This report tracks a search among 9 crystals that contain tin for a maximum zone-centre phonon frequency without LO shift of 790.51 cm⁻¹ within 30.00 cm⁻¹, using PBEsol in the unnamed plane-wave code, one candidate per run.

The bulk modulus of each candidate is known from earlier calculations:

| candidate | bulk modulus (GPa) |
|---|---|
| Nb6AlSnC2 (Fm-3m) | 200.6 |
| MgScGaSnN4 (Pm) | 141.7 |
| Sc2FeGe2Sn4 (I4/mmm) | 82.2 |
| SnC (zinc blende) | 134.9 |
| AgAuSn (R3m) | 89.4 |
| Si3Ge2SnN8 (C2/m) | 254.7 |
| SiGeSn2O8 (Cmm2) | 217.4 |
| Ti3SnPb2O9 (P-3m1) | 190.6 |
| GaAuPdSn (P3m1) | 111.2 |

Earlier results show that for crystals that contain tin the bulk modulus and the maximum zone-centre phonon frequency without LO shift mostly rise together: a higher bulk modulus, a higher maximum zone-centre phonon frequency without LO shift. The choice follows this rule. The first candidate is MgScGaSnN4, with a maximum zone-centre phonon frequency without LO shift of 676.99 cm⁻¹. Since the value is too low, we pick Ti3SnPb2O9, whose bulk modulus is higher at 190.6 GPa. The result is 785.78 cm⁻¹. This is the crystal that was looked for, and the search ends.